### Picking one of the crystals that contain tin by its Young's modulus

Our question: which of 12 crystals that contain tin has a Young's modulus of 79 GPa, within 2 GPa? We calculate the Young's modulus for one candidate at a time, with LDA in CP2K 2026.2. The table below lists the formation energy for each candidate. These values come from earlier calculations.

| candidate | structure | formation energy (eV/atom) |
|---|---|---|
| Si5Ge3Sn2 | R3m | 0.11 |
| Cd2Sn2TeSe3 | P4/mmm | -0.36 |
| SnSeS | P-3m1 | -0.40 |
| SnC | rock salt | 1.44 |
| SiSn | wurtzite | 0.15 |
| GeSn3 | P2/m | 0.05 |
| GeSnSe2 | P4/mmm | -0.26 |
| GeSnTe2 | P4/mmm | -0.12 |
| SnPbSeS | R3m | -0.50 |
| Ni2Sn | P6_3/mmc | -0.09 |
| GeSnS2 | P4/mmm | -0.37 |
| Si2Ge3Sn | I-4m2 | 0.07 |

In earlier results for crystals that contain tin, formation energy and Young's modulus mostly rise together. So we pick candidates by their formation energy.

We begin with Si5Ge3Sn2. Its calculated Young's modulus is 93 GPa.

Too high, so the next pick has a lower formation energy. That is Ni2Sn, at -0.09 eV/atom, and it comes out at 120 GPa.

The result for Ni2Sn moved away from the target. This goes against the rule of thumb. So the formation energy is not all that counts. We carry on. Since the value exceeds the target, the next candidate should have a lower formation energy. This is SnSeS, at -0.40 eV/atom, which yields 59 GPa.

Fit a straight line to the last two points. The target falls at a formation energy of roughly -0.30 eV/atom. We pick GeSnSe2 (-0.26 eV/atom), the nearest one left. We get 104 GPa.

From a straight line through the last two results, we expect the target near a formation energy of -0.34 eV/atom. Among those left, Cd2Sn2TeSe3 is nearest, with -0.36 eV/atom. There we get 79 GPa.

So this is the crystal that matches the target of 79 GPa. The search ends.